Finding the volume per atom that sets the pressure of C (bcc)

The aim is to find the volume per atom at which C (bcc) has a pressure of 6.1 GPa within 2.0 GPa, using BLYP calculations in the unnamed code. Runs are available only at 6.584, 7.183, 7.781 and 8.38 Å³.

The search starts at 6.584 Å³, where the value is 21.9 GPa. The result so far is too high. Since a smaller volume means a higher pressure, the next run uses 7.781 Å³, which gives -4.7 GPa. A linear estimate from the last two runs puts the target near 7.29 Å³. The closest setting available is 7.183 Å³, and it yields 5.8 GPa. The search is complete after three runs, since this value is within the tolerance.